**GaAs (zinc blende): locating the thickness of a film with (110) faces that yields a chosen minimum direct gap**

This entry records a search for the thickness of a film with (110) faces at which GaAs (zinc blende) has a minimum direct gap of 1.65 eV, to within 0.04 eV. All runs use HSEsol in VASP. Prior to these calculations, all structures had been relaxed using PBEsol. The accessible settings are limited to 4, 8, 12.1 and 16.1 Å, and the answer is therefore confined to these values.

The initial run at 12.1 Å returned 1.75 eV. The value exceeds the target, and one run alone does not indicate the direction. A second run at 4 Å gave 2.47 eV. That step increased the distance to the target. The search was therefore continued on the other side, at 16.1 Å, giving 1.63 eV. This result falls within the accepted tolerance around the target of 1.65 eV. No further setting was tested.